Finding the pressure that gives CdCN2 (R-3m) the wanted lattice parameter a

For CdCN2 (R-3m), we search for the pressure that gives a lattice parameter a of 3.45 Å, within 0.01 Å. Each run uses PBEsol in VASP 6.6.1. We pick the answer from 0, 5, 10 and 20 GPa, because those are the only settings we can run.

The first run, at 0 GPa, gives 3.54 Å. With the value too high, we turn to 5 GPa, because pressure usually shortens the lattice parameters. This run gives 3.45 Å. With this result inside the tolerance, the search is complete.